The aim was to find, among 12 crystals of space group C2/m that contain chlorine, one whose band gap is 4.4 eV to within 0.2 eV, calculating candidates one after another with HSE06@PBE in GPAW. Each structure was first relaxed with PBE, and these calculations started from the result. For each candidate the mean atomic mass was known beforehand, as the table shows.

```
candidate      mean atomic mass (u)
Na5I2Cl3                         48
Y4PClO4                          49
LiAg3Cl4                         59
Na3LiH8Cl4O4                     14
NaLi3H8Cl4O4                     13
Y2Cl3                            57
Li2AgCl3                         38
Cs4NbBiBr4Cl8                    80
CsRbLi4Cl6                       38
Bi4PClO4                         97
Lu4PClO4                         83
Na3Ag2Cl5                        46
```

For crystals of space group C2/m that contain chlorine, earlier results show a smaller band gap mostly where the mean atomic mass is higher, so this trend guides the search. Starting with Cs4NbBiBr4Cl8, we obtain 1.7 eV. Since the result is too low, we chose Na5I2Cl3, whose mean atomic mass is lower at 48 u, and obtained 4.4 eV. The result falls within the tolerance, so this is the crystal the search was looking for.